Using PBEsol in Quantum ESPRESSO 7.5, I searched for the strain along [001] under uniaxial stress at which Ca3SbN (Pm-3m) has a phonon-limited electron mobility at 300 K across the stress of 124 cm²/(V s), within 4 cm²/(V s). Mobilities combine HSE06 bands (VASP) with GGA electron–phonon couplings (Quantum ESPRESSO). Runs were only possible at 0, +1.2, +2.4 and +3.6 %, so the answer is limited to those points.

Starting at 0 %, the result is 190 cm²/(V s). With the first run at the end of the range already too high, the search could only move one way. Running +2.4 % gave 122 cm²/(V s). Close enough: the result is within tolerance, and two runs were needed in total.